# Screening crystals of four elements for a target volume per atom

The question was which of 14 crystals of four elements had a volume per atom of 22.1 Å³, within 0.5 Å³. The volume per atom was calculated for one candidate at a time with SevenNet-l3i5+D3(BJ) in SevenNet.

Each candidate's mean atomic mass was available in advance and is shown in the table below.

| candidate | structure | mean atomic mass (u) |
|---|---|---|
| NaLiTa2S6 | R32 | 58.42 |
| AlIn3Sb2P2 | R3m | 84.61 |
| ZrHfCl4F4 | P2 | 48.75 |
| YTaPb2O6 | Amm2 | 78.03 |
| ScZr2TaO8 | I-4 | 44.70 |
| LiLaH2F2 | R3m | 30.98 |
| Sc2HfGeO7 | Cmc2_1 | 41.18 |
| Zr2HfTiO8 | Pmm2 | 44.73 |
| RbY2AgF8 | P2_1/m | 43.59 |
| AlGaIn2P4 | P1 | 56.28 |
| Zn3CdHgS5 | R3m | 66.94 |
| Cs2ZnCdO3 | Pc | 70.23 |
| Sr2ZrTiO6 | I4/m | 41.03 |
| Zn3AlGaO6 | R3m | 35.35 |

For crystals of four elements, a higher mean atomic mass had mostly coincided with a larger volume per atom in earlier results, so candidates were selected with this in mind.

1. The first candidate was RbY2AgF8, whose volume per atom came out as 16.1 Å³.
2. The result was too low. A candidate with a higher mean atomic mass was therefore chosen, AlGaIn2P4 at 56.28 u, and it gave 22.8 Å³.
3. As the result lay above the target, Zr2HfTiO8 was taken next for its lower mean atomic mass of 44.73 u, and it gave 11.0 Å³.
4. Since the result was too low, the next candidate was chosen with a higher mean atomic mass. This was ZrHfCl4F4 (48.75 u), which gave 22.3 Å³.

With this result the crystal being looked for had been found, after four runs.